Calculations with PBEsol in Quantum ESPRESSO serve to find the strain along [0001] under uniaxial stress at which the longitudinal speed of sound of GaAlP2 (P3m1) equals 6.81 km/s within 0.01 km/s. Runs could be performed at -2, -1, 0, +1 and +2 % and at no other settings.

The initial run at 0 % yields 6.78 km/s. This is too low, and a single run does not show which way to go, so a second run is made at −2 %. It gives 6.83 km/s.

By a linear estimate from the last two runs, the target lies at about −1.2 %. The nearest setting, −1 %, yields 6.81 km/s. This falls within the tolerance, which concludes the search.